The aim here is to find the biaxial strain in the (0001) plane at which the band gap of SiC3 (R3m) reaches 2.901 eV, within 0.020 eV. This is done with calculations using PBE0@PBE in GPAW. For the relaxation of the crystal structures, PBEsol was used, a different method from the one behind these values. No settings other than -0.75, 0, +0.75 and +1.5 % can be used in the calculations.

The search starts at +1.5 %, where the result is 3.201 eV. Since the first result was too high and it came from the setting at the very end of the range, the search had to move in the only direction left. This led to 0 %, which gave 3.014 eV. A linear estimate from the last two runs gives about −0.91 %. The next run is therefore made at −0.75 %, the nearest available setting, and gives 2.893 eV. This meets the target: at −0.75 %, the value is 2.893 eV, after three runs in total.